## Finding the pressure that gives SrSnO3 (cubic perovskite) the wanted volume per atom

For SrSnO3 (cubic perovskite), the aim was to find the pressure at which the volume per atom reaches 12.656 Å³, to within 0.030 Å³. The calculations were made with r2SCAN in GPAW. Only the settings 0, 2.5, 5 and 10 GPa can be run, and no values in between.

I began at 2.5 GPa, which gave 13.138 Å³.

With the result too high, I relied on the fact that pressure lowers the volume per atom. That points towards 10 GPa, which gave 12.636 Å³.

With this result the target is met within the tolerance, after two runs.